The question here is at which strain along [0001] under uniaxial stress the band gap of GdGa3O6 (R3) reaches 2.635 eV, within 0.010 eV. Calculations with PBEsol+SOC in VASP answer it. For the crystal structures, a relaxation with another method, PBEsol, was done first. Keep in mind that we can only run the calculations at -2.4, -1.2, 0, +1.2 and +2.4 %, so the answer has to be one of those settings.

At 0 %, the starting point, the result is 2.664 eV. That lies above the target, and from one run there is no way to know the right direction. So I checked -1.2 %, and it gives 2.695 eV. If the value changed linearly, the target would be reached near +1.1 %. So the next run is at +1.2 %, the nearest setting available, giving 2.616 eV. Between 0 % and +1.2 % there is no setting left to try, and neither result is within the tolerance of the target. The target, 2.635 eV, lies between them. The nearest result is that of +1.2 %, 2.616 eV, and a linear interpolation puts the crossing at about +0.7 %.